Here we look for a crystal with a formation energy of -3.4204 eV/atom, within 0.0800 eV/atom, among 10 crystals of four elements. One candidate at a time is calculated with r2SCAN using GPAW 26.7.0. As a starting point, the known mean atomic mass of every candidate is listed in the table below.

\begin{tabular}{lr}
\hline
candidate & mean atomic mass (u) \\
\hline
Zn3CdHg2S6 (Cm) & 75 \\
Zn4CdSeS4 (Cm) & 58 \\
Cs2AlGaS4 (C2) & 61 \\
Mg2Cd2HgTe5 (C2) & 111 \\
Co3IrSi3Ge (R3) & 66 \\
Lu2ScInN4 (I-4m2) & 71 \\
KScPb2O6 (Amm2) & 59 \\
ZrTiGe2O6 (I4mm) & 38 \\
ZrHf2SiO8 (P2) & 50 \\
MnFe2NiPt2 (P4/mmm) & 103 \\
\hline
\end{tabular}

For crystals of four elements, earlier results show a common pattern: when the mean atomic mass is higher, the formation energy is mostly higher as well. Let's use that to pick candidates.

First on the list is Mg2Cd2HgTe5, which gives a formation energy of -0.6895 eV/atom.

That is too high, so next is a crystal with a lower mean atomic mass: ZrHf2SiO8, at 50 u. It gives -3.3957 eV/atom.

This is the crystal we were looking for, so the search is finished.